### Which of the point defects in crystals that contain nitrogen has the defect formation energy I want?

Here the task is to find, among 11 point defects in crystals that contain nitrogen, a crystal whose defect formation energy is -2.90 eV, with a tolerance of 0.20 eV. Each candidate is calculated separately with PBE, running Quantum ESPRESSO.

From earlier calculations I already know the outward shift of the neighbours of each candidate:

```json
[
  {"candidate": "B3AsN2", "crystal structure": "Imm2", "defect": "As-on-B antisite (3-fold site), cell of 30 atoms", "mean outward shift of neighbours (Å)": 0.41},
  {"candidate": "AlGa2In3N6", "crystal structure": "P3m1", "defect": "In vacancy (site 1 of 3), cell of 35 atoms", "mean outward shift of neighbours (Å)": 0.09},
  {"candidate": "TiNb2Mo2N5", "crystal structure": "P3m1", "defect": "Nb vacancy (site 2 of 2), cell of 39 atoms", "mean outward shift of neighbours (Å)": 0.07},
  {"candidate": "InAlN2", "crystal structure": "Pmn2_1", "defect": "Al-on-In antisite, cell of 32 atoms", "mean outward shift of neighbours (Å)": -0.21},
  {"candidate": "ZrTiN2", "crystal structure": "Pmmn", "defect": "Ti vacancy, cell of 31 atoms", "mean outward shift of neighbours (Å)": 0.07},
  {"candidate": "WMo3N4", "crystal structure": "P-6m2", "defect": "Mo-on-W antisite, cell of 32 atoms", "mean outward shift of neighbours (Å)": 0.02},
  {"candidate": "Si3Ge3N8", "crystal structure": "Cc", "defect": "Si vacancy (site 1 of 3), cell of 27 atoms", "mean outward shift of neighbours (Å)": 0.16},
  {"candidate": "GaIn5N6", "crystal structure": "P3m1", "defect": "In vacancy (site 2 of 5), cell of 35 atoms", "mean outward shift of neighbours (Å)": 0.24},
  {"candidate": "Zr3Ge3N8", "crystal structure": "C2", "defect": "Ge vacancy (site 2 of 2), cell of 27 atoms", "mean outward shift of neighbours (Å)": 0.23},
  {"candidate": "YSc2N3", "crystal structure": "C2/m", "defect": "N vacancy (next to 5 Sc and 1 Y), cell of 23 atoms", "mean outward shift of neighbours (Å)": 0.08},
  {"candidate": "Al3InN4", "crystal structure": "Pm-3m", "defect": "N vacancy (next to 6 Al), cell of 31 atoms", "mean outward shift of neighbours (Å)": 0.05}
]
```

Within point defects in crystals that contain nitrogen, earlier results point to a trend: the outward shift of the neighbours and the defect formation energy mostly increase together. I choose the next candidate with this in mind.

To begin, I calculate the In vacancy in AlGa2In3N6 and obtain a defect formation energy of 5.47 eV. Too high, then. I move to the Al-on-In antisite in InAlN2, whose outward shift of the neighbours is smaller at -0.21 Å, and get -2.90 eV. That meets the target -2.90 eV within the tolerance, so the search ends with this crystal.